At what pressure does the lattice parameter c of Zr3HfO8 (R-3m) reach 35.0515 Å, within 0.0200 Å? We answer this with PBE calculations in Quantum ESPRESSO. Runs are limited to 0, 2.5, 5 and 7.5 GPa, and no intermediate settings are available.

At 0 GPa, the starting point, the result is 35.4103 Å. Physically, pressure usually shortens the lattice parameters. As the value so far is too high, the next run was made with 2.5 GPa, which yields 35.2895 Å. A linear estimate from the last two results places the target near 7.4 GPa. We therefore run at 7.5 GPa, the closest available setting, and obtain 35.0635 Å. The result is within the tolerance of the target value, so no further runs are needed.